We used UPET with PET-OMat-S to work out which pressure gave Zn5SeS4 (R3m) a volume per atom of 18.2 Å³, allowing 0.1 Å³ either way. Only the settings 0, 3, 6 and 12 GPa are admissible for the calculations.

At 0 GPa, the starting point, the calculation gave 20.9 Å³. At this point the value was too high. We knew that pressure lowers the volume per atom, so we moved to 6 GPa, which gave 19.3 Å³. From the last two runs, a linear estimate gave about 10.1 GPa. We could not run exactly there, so we took 12 GPa and got 18.2 Å³. With 18.2 Å³ at 12 GPa, the target was met. That took three runs in total.